### Finding the shear strain between [11-20] and [1-100] that gives Al2GaN3 (P3m1) a chosen band gap

We seek the shear strain between [11-20] and [1-100] at which Al2GaN3 (P3m1) has a band gap of 4.27 eV, within 0.01 eV. The calculations use HSE06@PBE in GPAW. A separate relaxation with PBEsol gave the crystal structures. We can run the calculation at 0, +1.5, +3 and +4.5 %, and at no other setting.

First run: at 0 %, the value is 4.34 eV. An extreme setting was tried first. The value there is too high. Only one direction is left open. Setting +3 % is run next. It yields 4.19 eV. From the last two runs, a straight line gives about +1.4 %. We take +1.5 %, the nearest setting. It returns 4.27 eV. This is close enough. The search is complete after three runs.